## Finding the biaxial strain in the (11-20) plane at which GaInAs2 (P3m1) reaches a target density

To find the biaxial strain in the (11-20) plane that gives GaInAs2 (P3m1) a density of 4.993 g/cm³ (within 0.020 g/cm³), I ran a series of PBE calculations in VASP 6.6.1. Of all the settings one might want, only -1.5, 0, +1.5 and +3 % can actually be computed.

A first run at 0 % comes out at 5.199 g/cm³.

So far the result is too high, and because stretching a crystal usually lowers its density, the search moves to +1.5 %. That run gives 5.093 g/cm³.

From a straight line through the two most recent results, the target should be at about +2.9 %. The run at +3 %, as close as possible to that, gives 4.982 g/cm³.

That counts as a match for the target, and the search is finished after three runs.

To keep track, this table collects each run mentioned above in chronological order.

| strain (%) | density (g/cm³) |
|---|---|
| 0 | 5.199 |
| 1.5 | 5.093 |
| 3 | 4.982 |